Finding a crystal with a target longitudinal speed of sound among crystals of space group P-3m1 that contain silicon

I ask which of 12 crystals of space group P-3m1 that contain silicon has a longitudinal speed of sound of 6.6 km/s, within 0.1 km/s, and calculate the longitudinal speed of sound one candidate at a time with MACE-MPA-0 in MACE. Each candidate's mean atomic mass is known in advance, as listed in the following table.

| candidate | mean atomic mass (u) |
|---|---|
| LaSi2Ge2 | 68.07 |
| Ta2Co3Si4 | 72.34 |
| VCo2Si6 | 37.48 |
| Ni2RuSi6 | 43.00 |
| SrSi2Ge2 | 57.81 |
| Ta2NbSiC2 | 84.49 |
| HfTa2SiC2 | 98.75 |
| Ti2Co3Si4 | 42.76 |
| TiSiO4 | 23.32 |
| Hf3Nb2SiN6 | 69.45 |
| AlIr2Si2 | 93.52 |
| ZrTa2SiC2 | 84.21 |

Among crystals of space group P-3m1 that contain silicon, a higher mean atomic mass has mostly gone with a lower longitudinal speed of sound in earlier results, and I rely on this to choose among the candidates. I start with Ni2RuSi6, whose longitudinal speed of sound comes out as 6.2 km/s. The result falls short of the target. I therefore choose VCo2Si6, whose mean atomic mass is lower at 37.48 u, and obtain 6.9 km/s. Following a straight line through the last two results, the target should lie near a mean atomic mass of 39.85 u. The closest remaining candidate, Ti2Co3Si4 at 42.76 u, gives 6.7 km/s. The value agrees with 6.6 km/s within the tolerance, so this crystal is the answer to the search.